# A search through crystals of three elements for a given effective hole mass

This search covers 8 crystals of three elements. The goal is an effective hole mass of 0.88 mₑ, within 0.10 mₑ. Candidates are calculated one at a time with HSE06+D3 in VASP 6.6.1.

Earlier calculations give the band gap of every candidate. These values are listed below.

```
candidate        band gap (eV)
InBiS3 (R3m)             1.860
AgCN (P6mm)              3.357
H6C8O (P2_1)             3.668
YSiTe3 (P-31m)           1.521
H4C8N (P-1)              2.180
H27SeC17 (P-1)           3.461
PbH3F (Pnma)             5.629
PtSn3S8 (P-3m1)          2.396
```

We know something about crystals of three elements from earlier results. Their band gap and effective hole mass mostly rise together. So a candidate with a larger band gap likely has a larger effective hole mass.

We begin with H6C8O, which gives 3.96 mₑ.

The last result is too high. We therefore try YSiTe3, whose band gap of 1.521 eV is smaller. This gives 0.34 mₑ.

A straight line through the last two results puts the target at a band gap of about 1.841 eV. Of the remaining candidates, InBiS3 comes nearest, with 1.860 eV. It gives 0.84 mₑ.

The tolerance is met. We have found the crystal we were looking for.